Finding a target change in volume per atom among bismuth-doped crystals

The task is to find, among 13 bismuth-doped crystals, one whose change in volume per atom is 3.1 % within 0.2 %. The change in volume per atom comes from PBE calculations in the unnamed plane-wave code, run for one candidate at a time.

Here is the distance to the site's neighbours of each candidate, taken from earlier calculations:

| candidate | crystal structure | defect | mean distance to neighbours (Å) |
|---|---|---|---|
| GaSn | I-4m2 | Bi-doped, cell of 32 atoms | 3.05 |
| Hf2TiVN4 | P2/m | Bi-doped, cell of 32 atoms | 2.37 |
| La4MgS6O | P6_3mc | Bi-doped, cell of 48 atoms | 2.89 |
| ZrTi3N4 | Cmmm | Bi-doped, cell of 32 atoms | 2.34 |
| HfSn3S8 | R-3m | Bi-doped, cell of 48 atoms | 2.61 |
| ZrHfSi2O8 | I-4m2 | Bi-doped, cell of 48 atoms | 2.33 |
| CdPbTe2 | R-3m | Bi-doped, cell of 28 atoms | 3.20 |
| Sb4Te4SeS | P1 | Bi-doped, cell of 30 atoms | 3.06 |
| GeSnO4 | Cmmm | Bi-doped, cell of 24 atoms | 2.19 |
| ZrCo6Ge6 | P6/mmm | Bi-doped, cell of 39 atoms | 2.58 |
| Hf3TiN2 | Cc | Bi-doped, cell of 36 atoms | 2.61 |
| CoSi2 | fluorite | Bi-doped, cell of 24 atoms | 2.48 |
| CdHgTeSe | R3m | Bi-doped, cell of 28 atoms | 2.86 |

In earlier results for bismuth-doped crystals, the distance to the site's neighbours and the change in volume per atom mostly move in opposite directions. A larger distance to the site's neighbours therefore points to a smaller change in volume per atom, and that guides the choice.

For Bi-doped CoSi2, the first candidate, the result is 5.1 %.

To bring the value down, the next candidate has a larger distance to the site's neighbours: Bi-doped CdHgTeSe (2.86 Å). The result is 1.6 %.

Since the value falls short, a candidate with a smaller distance to the site's neighbours comes next. That is Bi-doped HfSn3S8 (2.61 Å), which gives 3.1 %.

The value is acceptably close to 3.1 %, which makes this crystal the answer.